The question is which biaxial strain in the (100) plane brings the strain normal to the plane of Ti3GeO8 (Cm) to 4.46 %, within 0.40 %. Calculations with PBEsol in VASP answer it. Runs are possible only at -3, -1.5, +1.5 and +3 %.

Starting at -1.5 % yields 2.08 %. So far the result is too low. Since a crystal that is stretched in a plane usually gets thinner across it, the next setting is -3 %. It gave 4.36 %. This meets the target of 4.46 % within the tolerance. The search stops after two runs.